### A search among crystals that contain nickel for a given density

Among 16 crystals that contain nickel, a crystal is sought whose density lies within 0.20 g/cm³ of 5.08 g/cm³. The density is obtained candidate by candidate from AM05 calculations in SIESTA.

The mean atomic mass of each candidate is already known and is listed in the following table.

| candidate | structure | mean atomic mass (u) |
|---|---|---|
| Al4Ni3Ru | P4/mmm | 48.1 |
| In2Ni | antifluorite | 96.1 |
| LuNiSb | half-Heusler | 118.5 |
| NiP | NiAs type | 44.8 |
| TiAlNiRu | P4mm | 58.7 |
| Al4Ni3Rh | P4/mmm | 48.4 |
| TaAlNiRu | P4mm | 91.9 |
| TiNi | WC type | 53.3 |
| Li3Ni2SbO6 | C2/m | 29.7 |
| SrNi2Ge2 | I4/mmm | 70.1 |
| Zr2InNiAu | Cmmm | 110.6 |
| Ni3Ge | Cu3Au type | 62.2 |
| Mn3NiF8 | P2/m | 31.3 |
| NiPtSiGe | P2_1/m | 88.6 |
| NiCu2Sn | P2_1/m | 76.1 |
| NiW2 | fluorite | 142.1 |

Earlier results for crystals that contain nickel show that those with a higher mean atomic mass mostly have a higher density, and this guides the choice of candidates.

The first candidate is LuNiSb, whose density comes out as 10.07 g/cm³. Because the result is too high, a candidate with a lower mean atomic mass followed, namely TiAlNiRu with 58.7 u. The calculated value is 7.40 g/cm³. As the value is too high, the search moved to a lower mean atomic mass, taking Li3Ni2SbO6 (29.7 u). The outcome was 5.20 g/cm³. This identifies the crystal sought, and no further candidates need to be examined.